At which biaxial strain in the (0001) plane does the density of Si8Ge5C (R3m) reach 3.81 g/cm³, within 0.01 g/cm³? We answer this with PBEsol calculations in VASP. The available settings are -3, -2, -1 and 0 %. No other settings can be run.

At 0 %, the first run gives 3.64 g/cm³. The current result is too low. It is known that stretching a crystal usually lowers its density. This points to -2 %, which gives 3.75 g/cm³. Drawing a straight line through the last two results gives about -3.1 %. At -3 %, the nearest setting, the result is 3.81 g/cm³. This value is within the tolerance of the target. The search took three runs in total.